A crystal with a formation energy of -0.227 eV/atom, within 0.040 eV/atom, was searched for among 13 crystals of space group P-42m. To this end, the formation energy was computed with Quantum ESPRESSO, using PBEsol, for one candidate at a time.

The following table lists the candidates together with their volume per atom, taken from earlier calculations.

```json
[
  {"candidate": "Ga4SbAs2P", "volume per atom (Å³)": 23.39},
  {"candidate": "AlGa2BN4", "volume per atom (Å³)": 9.59},
  {"candidate": "AlGa2BP4", "volume per atom (Å³)": 17.75},
  {"candidate": "Si14GeC", "volume per atom (Å³)": 18.66},
  {"candidate": "Al4SbAs2P", "volume per atom (Å³)": 23.69},
  {"candidate": "Li8SO3", "volume per atom (Å³)": 13.95},
  {"candidate": "Zn2CdSb2", "volume per atom (Å³)": 26.07},
  {"candidate": "AlGa2InP4", "volume per atom (Å³)": 21.40},
  {"candidate": "TaCuAg2Se4", "volume per atom (Å³)": 25.97},
  {"candidate": "YGa2InN4", "volume per atom (Å³)": 13.83},
  {"candidate": "NaLiTiCu2Se4", "volume per atom (Å³)": 22.89},
  {"candidate": "YAlGa2N4", "volume per atom (Å³)": 12.63},
  {"candidate": "Ga4As2PN", "volume per atom (Å³)": 18.74}
]
```

The choice of the next candidate was based on earlier results for crystals of space group P-42m, according to which a larger volume per atom is mostly accompanied by a higher formation energy.

The first candidate was AlGa2BP4, for which a formation energy of -0.318 eV/atom was obtained.

The result lay below the target. Accordingly, a candidate with a larger volume per atom was selected, namely Ga4As2PN (18.74 Å³), which gave -0.220 eV/atom.

With this value, the crystal sought was found, and no further candidates were examined.